We look for the share of S replaced by Te that brings the lattice parameter a of PbS (rock salt) to 6.5195 Å (tolerance 0.0300 Å), using r2SCAN in VASP. Runs are possible only at 0, 25, 50, 75 and 100 %.

The first try uses 25 % and yields 6.1295 Å. That is too low. One run does not show which way to go, so a second run follows at 0 %. It gives 5.9620 Å.

By a straight line through the two latest runs, the target falls at about 83 %. The closest setting, 75 %, yields 6.4074 Å. A linear estimate places the target at about 94 %. Since 100 % is the nearest available setting, the next run uses it and gives 6.5236 Å. The value falls within the tolerance. No further run is needed.